We sought which of 12 crystals of four elements has a band gap of 1.194 eV, within 0.090 eV, calculating the band gap one candidate at a time with BLYP+D3(BJ) in SIESTA. The formation energy of each candidate is known from earlier calculations and is listed in the following table.

| candidate | formation energy (eV/atom) |
|---|---|
| Mg2ZnCdTe4 (P3m1) | -0.5912 |
| Sr6SiGeO2 (Imm2) | -1.7761 |
| Mg2SiGeO6 (R3) | -2.6308 |
| In6SbAs4P (Cm) | -0.1871 |
| AlInSbAs (Pmm2) | -0.2567 |
| AlGa3TlN5 (R3m) | -0.5887 |
| GaInCu2O4 (P-6m2) | -1.2531 |
| Cd3TeSeS (Imm2) | -0.5322 |
| AlGa3TlP5 (R3m) | -0.3335 |
| Zn3TeSeS (Imm2) | -0.6059 |
| AlGa3TlAs5 (R3m) | -0.2661 |
| Mg3TeSeS (Imm2) | -1.3517 |

In earlier results for crystals of four elements, crystals with a higher formation energy mostly had a smaller band gap, which guides the selection here.

A first calculation for AlGa3TlP5 gives 0.398 eV.

Being too low, this led us to a candidate with a lower formation energy, namely Zn3TeSeS (-0.6059 eV/atom), for which the calculation gives 1.142 eV.

This crystal is therefore the one that was looked for, and the search ends after two runs.